This search looks for the thickness of a hydrogen-capped film with (11-20) faces that brings the minimum direct gap of Ge (P6_3/mmc) to 1.65 eV, to within 0.07 eV, using HSE06 calculations in VASP. Before these calculations, all structures had been relaxed with PBEsol. The set of permitted settings is limited to 6, 8, 10 and 12 Å.

A first calculation at 10 Å gives 1.94 eV.

This is too high, and one run does not show which way to go. A second run at 6 Å gives 3.04 eV.

The direction was wrong. A run at 12 Å, on the opposite side, gives 1.64 eV.

The target of 1.65 eV is met within the tolerance after three runs.